The minimum direct gap of GaInCuAgSe4 (I-4) as a function of biaxial strain in the (100) plane

At which biaxial strain in the (100) plane does the minimum direct gap of GaInCuAgSe4 (I-4) come to 1.906 eV, within 0.005 eV? I answered this with r2SCAN0 calculations in VASP 6.6.1. The geometries were relaxed with HSE06 in a separate step before I ran these calculations. The settings are limited to 0, +1, +2 and +3 %, so any run has to use one of them.

My first run was at 0 %. It gave 1.919 eV. The first run, made at the limit of the available settings, produced a value that was too high. All remaining candidates therefore lay on one side of it, and of these I took +2 %, which gave 1.887 eV.

Following a straight line through the last two runs leads to about +0.8 %. The nearest available setting, +1 %, gave 1.907 eV. Since this lies within the tolerance, no further runs were needed. The search took three runs in total.